This section determines the pressure that brings the lattice parameter a of FeNi (P4/mmm) to 2.47 Å, to within 0.01 Å, using PBEsol as implemented in VASP. Calculations are available only at the settings 0, 5, 10 and 15 GPa.

At 5 GPa, the first calculation yields 2.45 Å. It is established that pressure usually shortens the lattice parameters. Since the value so far is too low, the search moved to 0 GPa, where the calculation gave 2.47 Å. Since this value is within the tolerance of the target value, no further runs are needed.